The question addressed here is which strain along [100] under uniaxial stress yields a volume per atom of 14.97 Å³ for PbZrO3 (Amm2), within 0.01 Å³. It is answered by PBE calculations in VASP 6.6.1. The set of settings for which runs are possible is limited to -2.4, -1.6, -0.8 and 0 %.

The first calculation, at 0 %, gives 15.01 Å³.

The last value was found to be too high. This points to the side of -0.8 %, because stretching a crystal usually gives it more volume, and a value of 14.96 Å³ was obtained with that setting. The result therefore agrees with the target of 14.97 Å³ within the tolerance, so no further runs were made. In total, two runs were required.